# Target lattice parameter c for Zr2HfO6 (I4/mmm): a search over pressure

I search for the pressure that brings the lattice parameter c of Zr2HfO6 (I4/mmm) to 15.396 Å ± 0.006 Å, calculating with BLYP in VASP. Runs are available at 0, 1.5, 3, 4.5 and 6 GPa and at no other settings.

The first run, at 0 GPa, gives 15.464 Å. My current result is too high, and pressure usually shortens the lattice parameters. I therefore chose 3 GPa and obtained 15.399 Å. This result lies within the tolerance of the target, and I stop after two runs.